We sought the biaxial strain in the (110) plane at which the volume per atom of Zr2SiGeO8 (I-4m2) reaches 11.49 Å³, within 0.02 Å³. The volume per atom was calculated with rigid-ion Morse in LAMMPS. Only -1, 0, +1 and +2 % are available as settings for the runs.

The first run, at 0 %, gives 11.37 Å³.

It is known that stretching a crystal usually gives it more volume. The result so far was too low, so the next setting was +1 %. This gave 11.48 Å³.

This is within the tolerance, and the search ends.